The question is at which biaxial strain in the (001) plane the mean nearest-neighbour distance of Rb2InAgCl6 (Fm-3m) reaches 2.740 Å, within 0.001 Å. We answer it with PBEsol calculations in VASP. The set of possible runs is limited to -1.5, -1, -0.5 and 0 %.

So first we try 0 %. That gives 2.756 Å. The value so far is too high. We know that stretching a crystal usually moves its atoms apart, so the next setting should lie on the side that corrects this. That points to -0.5 %, which gives 2.748 Å. If we draw a straight line through the last two runs, it reaches the target at about -1.00 %. The nearest setting we can use is -1 %, and that gives 2.740 Å. This result is within the tolerance, which ends the search.